**Product of resistivity and mean free path of La (P6_3/mmc) as a function of pressure**

Target: a product of resistivity and mean free path of 11.295 ×10⁻¹⁶ Ω m² (within 0.020 ×10⁻¹⁶ Ω m²) for La (P6_3/mmc). The pressure is varied and each setting is calculated with PBEsol in the unnamed plane-wave code. The entries for this crystal cover 0, 0.5, 1, 1.5 and 2 GPa and no other settings.

At 0 GPa, the starting point, the result is 11.759 ×10⁻¹⁶ Ω m². Because the first run, at the end of the range, gave too high a value, all remaining candidates lie on one side. The next is 1 GPa, with a result of 11.540 ×10⁻¹⁶ Ω m². A straight line through the last two runs reaches the target at about 2.12 GPa. The nearest available setting, 2 GPa, gives 11.289 ×10⁻¹⁶ Ω m². The result lies within the tolerance, and the search stops here.

The runs described above appear in the following table in order of execution.

```
pressure (GPa)  resistivity × mean free path (×10⁻¹⁶ Ω m²)
0                                                   11.759
1                                                   11.540
2                                                   11.289
```